This search asks which shear strain between [11-20] and [1-100] gives KNbO3 (R3m) a minimum direct gap of 2.351 eV, with a tolerance of 0.005 eV. The answer comes from a series of calculations with LDA in SIESTA 5.4.2. Only 0, +0.75, +1.5 and +2.25 % are available as settings for the runs, and any answer must be chosen from among them.

At 0 %, the starting point of the search, the result is 2.451 eV.

Since the first run sat at the edge of the available settings and its value was too high, all remaining candidates lie on one side. Of these, +0.75 % comes next, and it gives 2.430 eV.

The value moved toward the target without reaching it, so we take a further step to +1.5 %. The result is 2.381 eV.

Using a straight line through the last two points, we estimate that the target lies at about +1.96 %. The run at +2.25 %, the nearest available setting, yields 2.349 eV.

That result is close enough to the target, 2.351 eV, and the search ends after four runs.